Problem: at which strain along [010] under uniaxial stress does the band gap of CdGeI4 (Pm) reach 1.696 eV, within 0.008 eV? We answer this with vdW-DF-C09 calculations in SIESTA 5.4.2. These values were computed on structures relaxed beforehand with PBE+D3(BJ). Calculations are available only at the following settings: -2.25, -1.5, -0.75 and 0 %.

Starting at 0 %, the calculation yields 1.794 eV. Our first choice was an extreme setting, and it produced a value that is too high. Only one side of the range is left to search. Running -0.75 % gives 1.754 eV. The linear estimate from the last two runs is about -1.84 %. Taking the nearest setting, -1.5 %, we find 1.712 eV. Still short of the target, so we continue to -2.25 %, which gives 1.673 eV. The settings -2.25 % and -1.5 % are neighbours, and the target of 1.696 eV lies between their results, yet neither result is close enough. The nearer one is -1.5 %, with 1.712 eV. A straight line between the two results reaches the target at about -1.81 %.